Which biaxial strain in the (11-20) plane brings Ti4VN5 (R-3m) to the wanted volume per atom

Here is how I looked for the biaxial strain in the (11-20) plane that brings the volume per atom of Ti4VN5 (R-3m) to 9.44 Å³, within 0.01 Å³. All runs used MACE-MPA-0 in MACE 0.3.16. The setup allows runs at 0, +0.75, +1.5 and +2.25 %, but not at any other setting.

First I tried 0 % and got 9.34 Å³. With the current value too low, and given that stretching a crystal usually gives it more volume, the sensible next step was +0.75 %. It produced 9.43 Å³. With that, the target of 9.44 Å³ is met within the tolerance, and the search is done.